Goal: a longitudinal speed of sound of 6.597 km/s, within 0.090 km/s, among 11 crystals of space group I4/mcm. Method r2SCAN, program unnamed, one crystal per run. Mean atomic mass of each candidate, already known:

| candidate | mean atomic mass (u) |
|---|---|
| Ta2Pt | 185.66 |
| Ta2Ni | 140.20 |
| CoMo2 | 83.61 |
| SrTiO3 | 36.70 |
| CuIr2 | 149.33 |
| RuGe2 | 82.11 |
| V2Co | 53.61 |
| RuSn2 | 112.83 |
| CoGe2 | 68.06 |
| In2Pt | 141.57 |
| Ta2Co | 140.28 |

Guide for the search: in earlier results for crystals of space group I4/mcm, longitudinal speed of sound mostly falls as mean atomic mass rises, a higher mean atomic mass going with a lower longitudinal speed of sound.

The first candidate, RuGe2, gives 5.576 km/s. Below target, so lower mean atomic mass next: SrTiO3, mean atomic mass 36.70 u, gives 7.936 km/s. Estimate by straight line: mean atomic mass ≈ 62.46 u. Next CoGe2 (68.06 u): 5.538 km/s. Linear estimate: mean atomic mass about 54.21 u. Closest remaining candidate V2Co (53.61 u): 6.551 km/s. This crystal fits. No further candidates checked.